The aim was to find the biaxial strain in the (010) plane at which the band gap of Ag5PS4Cl2 (Amm2) reached 1.223 eV, within 0.006 eV. This was answered with PBEsol calculations in GPAW. These calculations used structures relaxed previously with PBE. The set of settings was fixed in advance at -1.6, -0.8, 0, +0.8 and +1.6 %, so runs could be made at these values only.

The search began at 0 %, which gave 1.193 eV. The result fell short of the target, but a single run gave no direction. A second run at +1.6 % gave 1.132 eV. From the last two runs, a linear estimate pointed to about -0.79 %. At -0.8 %, the nearest setting available, the result was 1.221 eV. The result fell within the tolerance, and no further runs were needed.